**A target volume per atom for Si5Ge3 (Amm2): search over the biaxial strain in the (100) plane**

The volume per atom of Si5Ge3 (Amm2) is to be brought to 21.16 Å³, within 0.06 Å³. The required biaxial strain in the (100) plane is found by runs with PBE, done in CP2K. Available settings: -2, -1, 0, +1 and +2 %. No other settings can be run.

At 0 %, a first value of 21.63 Å³ is obtained.

-1 % is chosen next. The reason is that the current value is too high and stretching a crystal usually gives it more volume. The run at -1 % gives 21.29 Å³.

The step went the right way. It fell short, so -2 % is taken next. It gives 20.98 Å³.

The target of 21.16 Å³ is bracketed by -2 % and -1 %. These settings are neighbours, so nothing lies between them. Neither result is within the tolerance. -1 % gives the closest value, 21.29 Å³. The estimate from a straight line between the two is about -1.4 %.

For reference, the runs are tabulated below in the sequence in which they were performed.

```
strain (%),volume per atom (Å³)
0,21.63
-1,21.29
-2,20.98
```